Here we have 11 crystals of space group P3_121. We want one whose formation energy is −1.039 eV/atom, give or take 0.040 eV/atom. The runs use PBE+U in VASP, one candidate at a time. The mean atomic mass is already known for every candidate. The table lists it.

```
candidate  mean atomic mass (u)
BaCoO2                    57.07
Li2EuSiO4                 32.24
SrVBO5                    28.67
MnBSbO5                   33.44
MnBPO5                    22.09
CrSnBO5                   32.69
SrLi2CrO4                 27.19
EuCu2GeS4                 59.99
GdSiBO5                   34.52
CaVAlO5                   24.75
Li2TmNiO4                 38.19
```

The mean atomic mass helps us here. In earlier results for crystals of space group P3_121, crystals with a higher mean atomic mass mostly also had a higher formation energy.

The first candidate is SrVBO5. Its formation energy comes out as −2.880 eV/atom.

This lies below the target. So we move to a higher mean atomic mass. EuCu2GeS4 has 59.99 u and gives −1.036 eV/atom.

This is the crystal we want. It took two runs to find it.